**Adjusting pressure to reach a chosen shortest interatomic distance in GaMo4S8 (F-43m)**

Calculations with PBEsol in the unnamed code were used to find the pressure that brought the shortest interatomic distance of GaMo4S8 (F-43m) to 2.260 Å, within 0.003 Å. Only the settings -2, -1, 0, 0.3, 0.7, 1.5, 3, 5 and 7.5 GPa were available for runs.

A first calculation at 0 GPa gave 2.282 Å. So far the result was too high. It is known that pressure usually brings the atoms closer together. On that basis 0.7 GPa was chosen next. It gave 2.277 Å. A straight line through the last two runs reached the target at about 3.08 GPa. The nearest available setting was 3 GPa, which gave 2.260 Å. The search ended here, since the result was inside the tolerance. Total: three runs.

Each run described above is listed here in the order it was done.

```
pressure (GPa)  shortest distance (Å)
0                               2.282
0.7                             2.277
3                               2.260
```